The target was an effective electron mass of 0.26 mₑ, within 0.03 mₑ, among 9 crystals of four elements. Calculations used LDA in CP2K, one candidate at a time. The crystal structures had been relaxed with r2SCAN before these calculations. Values of band gap for all candidates were available from earlier calculations and are tabulated below.

| candidate | band gap (eV) |
|---|---|
| Rb2AgBiCl6 (Fm-3m) | 1.41 |
| MgZn4CdO6 (Cm) | 0.66 |
| AlGaIn2O6 (Cm) | 1.34 |
| Al2Ga2InN5 (Imm2) | 1.54 |
| LaScAl2O6 (P4/mmm) | 1.89 |
| Bi4I3BrO4 (Pm) | 1.64 |
| Ag10SbPS8 (Cm) | 0.56 |
| ScGe3H3O6 (R3m) | 1.91 |
| LaScBr4Cl2 (Pm) | 2.22 |

Among crystals of four elements, a larger band gap had mostly gone with a larger effective electron mass in earlier results. The search used this as a guide, within crystals of four elements only.

Candidate 1, ScGe3H3O6, gave an effective electron mass of 0.84 mₑ. The result lay above the target. The next candidate, Rb2AgBiCl6, had a smaller band gap (1.41 eV) and gave 0.35 mₑ. A linear estimate from the last two results placed the target near a band gap of 1.32 eV. The closest candidate left was AlGaIn2O6, at 1.34 eV, which gave 0.21 mₑ. After three runs, no crystal was found. The results and the search rule placed the band gap of the wanted crystal between 1.34 eV and 1.41 eV, and none of the remaining candidates lay in that interval. The nearest value came from AlGaIn2O6, with 0.21 mₑ.